The aim is to find the uniaxial strain along y at which the shortest interatomic distance of Ti (P6/mmm) reaches 2.653 Å, within 0.001 Å. Calculations with PBE in the unnamed code are used to answer this. Because the runs were restricted to 0, +1.3, +1.98 and +2.79 %, intermediate settings are not considered here.

Starting at 0 %, the calculation returns 2.645 Å. As the result is too low and stretching a crystal usually moves its atoms apart, the search moves to +1.98 %. That run gives 2.659 Å. Drawing a straight line through the two most recent results puts the target near +1.13 %. The closest setting that can be used, +1.3 %, yields 2.653 Å. Since the target of 2.653 Å is met within the tolerance, the search stops here.

Listed in the table that follows are all of the runs discussed above, from first to last.

```
strain (%)  shortest distance (Å)
0                           2.645
1.98                        2.659
1.3                         2.653
```